Screening crystals that contain silicon by Debye temperature

The Debye temperature of 11 crystals that contain silicon is not yet known. One with 441.95 K, within 20.00 K, is wanted. They are calculated one at a time with SevenNet-0 in SevenNet 0.13.0.

The candidates and their volumes per atom from earlier calculations are listed in the table.

| candidate | volume per atom (Å³) |
|---|---|
| TiNbSi4 (P2_1/m) | 14.8 |
| ZrSi2GeO8 (C2/m) | 9.6 |
| MoSiO4 (Cmmm) | 9.8 |
| In2SiGeO7 (Cm) | 12.9 |
| SiPbO4 (F-43m) | 25.0 |
| Ni3IrSi4 (Pm) | 12.8 |
| Si3Ge5Sn2 (Imm2) | 24.6 |
| HfSi2GeO8 (Immm) | 9.7 |
| Ni3RuSi8 (Cmmm) | 13.8 |
| HfCoSi (half-Heusler) | 16.0 |
| Mg2SiSnN4 (Pc) | 12.6 |

For crystals that contain silicon, earlier results link volume per atom and Debye temperature. A larger volume per atom usually comes with a lower Debye temperature. The next candidate is chosen on this basis. The search starts with Si3Ge5Sn2, whose Debye temperature is 218.60 K. The result is below the target, so a crystal with a smaller volume per atom comes next. This is HfCoSi, with 16.0 Å³. Its result is 330.06 K. The result lies below the target. Next is In2SiGeO7, with a smaller volume per atom of 12.9 Å³. It gives 434.53 K. This crystal is the one sought. No further candidates need checking.